Finding the pressure that gives LaIn2SbO6 (P-3m1) a chosen lattice parameter a

The pressure is varied until the lattice parameter a of LaIn2SbO6 (P-3m1), calculated with PBEsol in VASP, lies within 0.002 Å of 3.731 Å. The choice is limited to 0, 1.5, 3 and 6 GPa, since runs are possible only there.

The first result, at 0 GPa, is 3.742 Å. So far the result is too high, and pressure usually shortens the lattice parameters. The search therefore continues with 3 GPa, giving 3.721 Å.

Through the last two results, a straight line meets the target at about 1.6 GPa, so the next run is at 1.5 GPa. It gives 3.731 Å. The result is within the tolerance, and no further run is needed.